# Searching among crystals that contain calcium for a chosen density

Which of 10 crystals that contain calcium has a density of 7.247 g/cm³, within 0.200 g/cm³? The density is calculated with PBE in Quantum ESPRESSO, one candidate at a time. The table below gives the known mean atomic mass of every candidate.

```
candidate          structure  mean atomic mass (u)
CaTaFePbO6             F-43m                  58.0
Ca2Ti2SO5               Amm2                  28.8
K5Ca2Bi3              I4/mmm                  90.3
CsCaF3      cubic perovskite                  46.0
CaMoO4              I4_1/amd                  33.3
CaCoSO                  Cmcm                  36.8
CaGeO3                  R-3c                  32.1
CaZn3S4                 Amm2                  45.6
CaHfTiPbO6           P-42_1m                  57.0
CaN2                  I4/mmm                  22.7
```

For crystals that contain calcium, earlier work suggests a general tendency: where the mean atomic mass is higher, the density is mostly higher as well. The search makes use of this. Calculated first, CaCoSO has a density of 3.939 g/cm³. The last result lies below the target, which points to a crystal with a higher mean atomic mass. CaHfTiPbO6, at 57.0 u, produces 7.376 g/cm³. With this value close to 7.247 g/cm³, the search has found its crystal after two runs.